The task is to find the strain along [010] under uniaxial stress at which ZrHf2TiO8 (Pm) has a transverse strain of 0.41 %. A deviation of 0.04 % is allowed. Each run is a calculation with PBEsol, done in VASP. The allowed settings are -1.6, -0.8, +0.8 and +1.6 %. We cannot run a calculation at any other setting.

First, a run at +0.8 %. This gives -0.19 %. The value so far is too low. We know that a crystal that is stretched in one direction usually shrinks across it. So the next setting is -0.8 %, on the side this points to. It gives 0.21 %. A linear estimate from the last two runs gives about -1.60 %. The nearest available setting is -1.6 %. There we get 0.41 %. This meets the target of 0.41 % within the tolerance. The search took three runs.